The target is a volume per atom of 34.776 Å³ for Rb2SnBr6 (Fm-3m), with a tolerance of 0.100 Å³. The biaxial strain in the (110) plane is varied, and each setting is calculated with PET-OMat-S+D3(BJ) in UPET. Only the values -1.5, 0, +1.5 and +3 % can be sampled in the calculations.

At 0 %, the first run gives 34.086 Å³.

The value is too low at this point. We moved to +3 %, since stretching a crystal usually gives it more volume. The new value is 35.556 Å³.

From a straight line through the last two points, the target lies at about +1.4 %. The run at +1.5 % gives 34.781 Å³.

This is within the tolerance of the target. The search ends here.

For reference, every run is listed below in the order it was made.

| strain (%) | volume per atom (Å³) |
|---|---|
| 0 | 34.086 |
| 3 | 35.556 |
| 1.5 | 34.781 |